A target formation energy among crystals of space group R3m that contain sulfur

Which of 10 crystals of space group R3m that contain sulfur has a formation energy of -1.016 eV/atom, to within 0.030 eV/atom? The formation energy is calculated with PBE+D3(BJ) in VASP, one candidate at a time. Each candidate has a known volume per atom from earlier calculations. They are as follows.

\begin{tabular}{lr}
\hline
candidate & volume per atom (Å³) \\
\hline
In2TeSeS & 25.7 \\
BiSb3S6 & 24.1 \\
ZnSiPbS4 & 22.2 \\
MoS2 & 17.2 \\
NbReSe2S2 & 18.6 \\
Al2SeS & 22.9 \\
InTlS3 & 22.5 \\
AlAuTeS & 25.2 \\
NbMoSe2S2 & 18.9 \\
MgAlGaS4 & 19.9 \\
\hline
\end{tabular}

Earlier results suggest a rule for crystals of space group R3m that contain sulfur. Those with a larger volume per atom mostly show a higher formation energy, and the next candidate is picked accordingly.

Starting with AlAuTeS, the result is -0.321 eV/atom. Since the value is too high, NbReSe2S2 is chosen for its smaller volume per atom of 18.6 Å³. Its result is -0.664 eV/atom. Too high. The next candidate should have a smaller volume per atom, so MoS2 (17.2 Å³) is tried. It gives -1.008 eV/atom. This is the crystal in question, and the search ends.